At which strain along [001] under uniaxial stress does V7Ru (I4/mmm) reach a mean nearest-neighbour distance of 2.5331 Å, within 0.0006 Å? Runs with PBEsol in the unnamed plane-wave code answer this. Runs are possible only at -4.5, -3, -1.5 and 0 %.

At -1.5 % the result is 2.5297 Å. Current result: too low. Because stretching a crystal usually moves its atoms apart, 0 % is the setting to try next. The run gives 2.5335 Å. This is within tolerance of the target, so the search ends. Interpolated setting for exactly 2.5331 Å: about -0.16 %.